The goal is a volume per atom of 11.0 Å³ for SiC (zinc blende), within 0.1 Å³. We vary the biaxial strain in the (111) plane and calculate with PBE+D3 in GPAW 26.7.0. Calculations are available only at -3, -1.5, 0, +1.5 and +3 %.

At 0 %, the result is 10.5 Å³. The value so far is too low. Since stretching a crystal usually gives it more volume, the next run uses +3 %. It gives 11.0 Å³. With 11.0 Å³ at +3 %, the target of 11.0 Å³ is met after two runs.